Which of the crystals that contain tin had the wanted effective hole mass

To find which of 14 crystals that contain tin reached an effective hole mass of 0.39 mₑ, within 0.05 mₑ, candidates were calculated singly with MS2 in VASP 6.6.1.

The band gap of the candidates had been calculated before, and the values appear in the table below.

```
candidate,structure,band gap (eV)
TiSnPb2O6,Fm-3m,2.699
Si5GeSnC5,R3,1.983
SnC,zinc blende,0.707
Ba2TiSnO6,P4/mmm,2.191
CsSnBrCl2,P4/mmm,0.565
Sn3As4,P-43m,0.717
Ge3SnO8,Immm,1.438
Si3GeSn2,Imm2,0.634
TiSnO3,Amm2,1.153
GeSnO4,Cmmm,1.299
CsSnIBrCl,Pmmm,0.318
Si3Ge5Sn2,I-4m2,0.424
SnS2,I-42d,2.427
Si3SnO8,P3m1,3.472
```

This rule held for crystals that contain tin in earlier results: those with a larger band gap mostly had a larger effective hole mass. It shaped the order of the search.

The search began with Si5GeSnC5, which gave 0.61 mₑ. Since the value was above the target, Ge3SnO8 was tried next, with a smaller band gap of 1.438 eV. The result was 1.35 mₑ. The result for Ge3SnO8 moved away from the target, against the rule of thumb, so the band gap was not all that counted. The search went on. With the result too high, the next pick was CsSnIBrCl, whose band gap was smaller at 0.318 eV. It gave 0.05 mₑ. A linear estimate from the last two results pointed to a band gap of roughly 0.611 eV. The closest candidate left was Si3GeSn2 (0.634 eV), which gave 0.15 mₑ. Fitting a straight line to the two latest results gave a band gap of about 1.392 eV. The nearest remaining candidate, GeSnO4 with 1.299 eV, yielded 1.37 mₑ. Joining the last two results with a straight line suggested a band gap near 0.765 eV. Sn3As4, at 0.717 eV, was the nearest remaining choice and gave 0.37 mₑ. With that result, the search had found its crystal after six runs.